## Crystals that contain tantalum: selection by density of states near the Fermi level

This report covers a search among 13 crystals that contain tantalum for a density of states near the Fermi level of 0.47 states/eV per atom within 0.02 states/eV per atom. Each candidate is calculated separately with HSE06 in VASP. The crystal structures were relaxed with r2SCAN beforehand. Candidates and their known mean atomic masses:

| candidate | structure | mean atomic mass (u) |
|---|---|---|
| TiTaMoC3 | P3m1 | 60.13 |
| Ta2Al3Ni | R-3m | 83.59 |
| TaWSiC | R3m | 101.22 |
| TaPt | Pmma | 188.01 |
| Ta2Cu3 | I4/mmm | 110.51 |
| ZrTa3Si3Ge | Pm | 98.87 |
| Ta2Al3 | I4/mmm | 88.57 |
| Ta2WMoN4 | P3m1 | 87.21 |
| TiTaPb2O6 | P4/mmm | 73.92 |
| TaWSi2C4 | P3m1 | 58.63 |
| TaSi4C5 | P3m1 | 35.33 |
| Ta3Ru | P4/mmm | 160.98 |
| TaNbRh6 | P4/mmm | 111.41 |

The choice of candidates follows a trend seen earlier for crystals that contain tantalum. Where the mean atomic mass is higher, the density of states near the Fermi level is mostly higher as well.

1. First candidate: ZrTa3Si3Ge. Calculated density of states near the Fermi level: 0.38 states/eV per atom.
2. The result is too low. TaNbRh6, with a higher mean atomic mass (111.41 u), follows and gives 0.34 states/eV per atom.
3. Contrary to the guiding rule, TaNbRh6 is further from the target. Other factors besides mean atomic mass are involved, and the search goes on. Since the result is below target, Ta3Ru is chosen for its higher mean atomic mass of 160.98 u. It gives 0.28 states/eV per atom.
4. Ta3Ru deviates from the expected trend: its value moved away from the target. Mean atomic mass alone does not determine the outcome. Continuing. Since the result is below target, TaPt is chosen for its higher mean atomic mass of 188.01 u. It gives 0.48 states/eV per atom.

The search ends here with this crystal. Total: four runs.